**LuSnPBr (R3m): adjusting strain along [0001] under uniaxial stress to reach a given transverse strain**

This entry determines, by rVV10 calculations in the unnamed code, the strain along [0001] under uniaxial stress at which LuSnPBr (R3m) attains a transverse strain of -0.11 % within 0.02 %. I can only run calculations at the following settings: -1.5, -0.75, +0.75 and +1.5 %.

A first calculation at -0.75 % yields 0.14 %.

So far the result is too high. It is known that a crystal that is stretched in one direction usually shrinks across it. This points me to +0.75 %, and that run gives -0.11 %.

The result falls inside the tolerance, and I stop the search at this point.